### Finding the pressure that gives AlH3 (R-3c) the wanted c-axis phonon-limited hole mobility at 300 K

Question: at which pressure does AlH3 (R-3c) reach a c-axis phonon-limited hole mobility at 300 K of 126.2 cm²/(V s), to within 8.0 cm²/(V s)? The answer comes from PBEsol calculations run in Quantum ESPRESSO 7.5. The mobility also draws on other calculations: HSE06 bands from VASP, and GGA electron–phonon couplings from Quantum ESPRESSO. The available runs cover 5, 10, 15 and 20 GPa, and nothing in between or beyond.

At 5 GPa, the first result is 64.7 cm²/(V s). At the end of the range, the first run gave a value that is too low. That leaves settings on one side only. Next is 10 GPa, which gives 127.2 cm²/(V s). It is within the tolerance, so the search is done after two runs.